## Search over biaxial strain in the (100) plane for a target mean nearest-neighbour distance in MgZn2O3 (Cm)

This section determines the biaxial strain in the (100) plane at which MgZn2O3 (Cm) has a mean nearest-neighbour distance of 1.969 Å, within 0.001 Å, using rigid-ion Morse in LAMMPS. For this search, the permitted settings are 0, +1.2, +2.4 and +3.6 % and no others.

Starting at 0 %, the calculation yields 1.965 Å. So far the value is too low. Since stretching a crystal usually moves its atoms apart, the next setting lies on the side that corrects this, and +1.2 % gives 1.972 Å. Neither 0 % nor +1.2 % comes within the tolerance, although their results enclose 1.969 Å and no setting lies between them. Of the two, +1.2 % is closer, with 1.972 Å. Interpolating linearly gives about +0.7 % as the point where 1.969 Å would be reached.